## Tuning the minimum direct gap of AlInCu2S4 (I-4) through the biaxial strain in the (001) plane

In this section I look for the biaxial strain in the (001) plane that brings the minimum direct gap of AlInCu2S4 (I-4) to 0.722 eV, within 0.003 eV, with calculations done in GPAW 26.7.0 at the PBE level. Only the settings -2, -1, 0, +1 and +2 % were available for the runs.

A first run was made at 0 % and gave 0.685 eV. Since the value is too low and a single run cannot tell which direction to move in, a second run at +2 % was needed, and it gives 0.617 eV.

From a linear estimate based on the last two runs, the target should be reached at about -1.1 %. Running at the nearest available setting, -1 %, gives 0.723 eV. As this falls within the allowed deviation from 0.722 eV, the search stopped here, having taken three runs in total.